Selecting crystals of the Cu3Au type by density

This entry seeks, among 12 crystals of the Cu3Au type, one with a density of 17.49 g/cm³, within 0.50 g/cm³. The density is calculated for one candidate at a time with PET-OMAD-S in UPET.

Below, the candidates appear with their mean atomic mass, which is known in advance.

```
candidate  mean atomic mass (u)
RhRu3                     101.5
Sr3La                     100.4
Rh3Ru                     102.5
V3Ag                       65.2
CaLa3                     114.2
CuPd3                      95.7
Ta3Hg                     185.9
ZnAg3                      97.2
LuPd3                     123.6
AgW3                      164.8
TaRh3                     122.4
Pt3Rh                     172.0
```

In earlier results for crystals of the Cu3Au type, crystals whose mean atomic mass is higher mostly had a higher density. The search follows this rule within the family. Starting with Pt3Rh gives 19.55 g/cm³. Too high a value calls for a lower mean atomic mass. The candidate LuPd3, with 123.6 u, is calculated next and gives 12.60 g/cm³. The last two points, taken on a straight line, suggest a mean atomic mass of about 157.7 u. The best remaining match is AgW3, with 164.8 u, and its result is 17.49 g/cm³. With this result, the crystal sought has been found, and the search stops after three runs.